A target elastic constant C11 among crystals of space group P-6m2

The question is which of 11 crystals of space group P-6m2 has an elastic constant C11 of 174 GPa, within 4 GPa. The elastic constant C11 is calculated with rVV10 in VASP, one candidate at a time. The table below lists the volume per atom of each candidate. These values come from earlier calculations.

```
candidate  volume per atom (Å³)
W3MoSe8                    21.5
WMoSe4                     21.5
GaBP2                      21.2
NbWTe4                     27.5
W3MoTe8                    26.8
WMo3S8                     18.5
NbWS4                      19.3
WMoSe2S2                   20.0
WMoTe4                     26.8
B2PN                       12.6
WMoS4                      18.6
```

The choice of candidate relies on earlier results for crystals of space group P-6m2. In those results, the elastic constant C11 is mostly lower where the volume per atom is larger.

First, NbWTe4 is calculated. It gives 102 GPa. The last result is too low. A smaller volume per atom should help, so W3MoSe8 (21.5 Å³) is calculated. It gives 174 GPa. The search is complete after two runs. This crystal meets the target.